# Density of HfSe2 (CdI2 type) as a function of strain along [1-100] under uniaxial stress

This section determines the strain along [1-100] under uniaxial stress at which HfSe2 (CdI2 type) has a density of 7.395 g/cm³, within 0.008 g/cm³, using r2SCAN+D3(BJ) in the unnamed code. Runs are restricted to -1.6, -0.8, 0, +0.8 and +1.6 %, and no intermediate settings can be computed.

The first run, at +0.8 %, gives 7.344 g/cm³.

Because stretching a crystal usually lowers its density, a value that is too low calls for a move toward −0.8 %. The run there gives 7.419 g/cm³.

Drawing a straight line through the last two results puts the target near −0.29 %, so the next run is at 0 %. It gives 7.381 g/cm³.

Here no available setting meets the tolerance. The target of 7.395 g/cm³ falls between the results for the adjacent settings −0.8 % and 0 %. The closest result is 7.381 g/cm³, from 0 %. On a straight line between the two, the target would lie at about −0.29 %.